We determine the biaxial strain in the (10-10) plane at which KCa4AsO3 (P-6m2) attains a density of 2.515 g/cm³ to within 0.004 g/cm³, using MACE-MPA-0 in MACE. Runs can be carried out only at -3, -2, -1 and 0 %, with no intermediate settings.

At 0 %, the initial calculation yields 2.456 g/cm³. −2 % is chosen next because the value is too low and stretching a crystal usually lowers its density. This run gives 2.514 g/cm³. With 2.514 g/cm³ at −2 %, the target is reached. In total, two runs were needed.